To find at which biaxial strain in the (001) plane the volume per atom of Al4Ni3Ag (Cmmm) comes to 12.72 Å³, within 0.02 Å³, we ran calculations with PBEsol in VASP. Runs are possible at -1.5, -0.75, 0, +0.75 and +1.5 % and at no other setting.

The first run, at +0.75 %, gives 12.81 Å³. So far the result is too high. It is known that stretching a crystal usually gives it more volume, and this points to -0.75 % as the next setting. That run gives 12.64 Å³.

The straight line through the last two points crosses the target at about -0.04 %. Running at 0 %, the closest available setting, gives 12.72 Å³. With this result inside the tolerance, the search for 12.72 Å³ is complete after three runs.